At which pressure does the density of ZrSi3Ge2C2 (P3m1) reach 4.870 g/cm³, within 0.020 g/cm³? We answer this with PBEsol calculations in VASP 6.6.1. The settings available for the runs are 0, 5, 10 and 15 GPa, and no others.

First setting: 5 GPa. Result: 5.041 g/cm³. Our value is too high, and pressure raises the density. The search therefore moves to 0 GPa, where we get 4.863 g/cm³. The result matches the target within the tolerance, so we stop here. For exactly 4.870 g/cm³, interpolation between the runs suggests a setting of about 0.20 GPa.